## Which biaxial strain in its plane gives ZrS2 (single layer) the maximum zone-centre phonon frequency without LO shift we want

You want to know what biaxial strain in its plane brings the maximum zone-centre phonon frequency without LO shift of ZrS2 (single layer) to 352.7 cm⁻¹, give or take 1.0 cm⁻¹. I find out with r2SCAN in GPAW. I can run the calculations at -1.5, -0.75, 0, +0.75 and +1.5 % and at no other settings.

The first run, at 0 %, gives 347.2 cm⁻¹. Too low so far, and one point does not show which way to move. A second run at -1.5 % gives 358.7 cm⁻¹. Drawing a straight line through the last two results, I expect the target near -0.72 %. I run the nearest available setting, -0.75 %, and get 353.0 cm⁻¹. That is within the tolerance, and the search stops here.